This problem asks for the volume per atom that brings the pressure of Lu (diamond) to 66 GPa, within 3 GPa. Each run is a PBE calculation in VASP. The settings for which runs can be made are limited to 17.962, 24.688, 43.715 and 45.618 Å³. Values between or beyond these cannot be calculated.

The first run, at 24.688 Å³, gives 21 GPa.

The current value is too low. It is known that a smaller volume means a higher pressure, so the search continues with 17.962 Å³, which yields 66 GPa.

This lies within the tolerance of the target value, and no further runs are needed.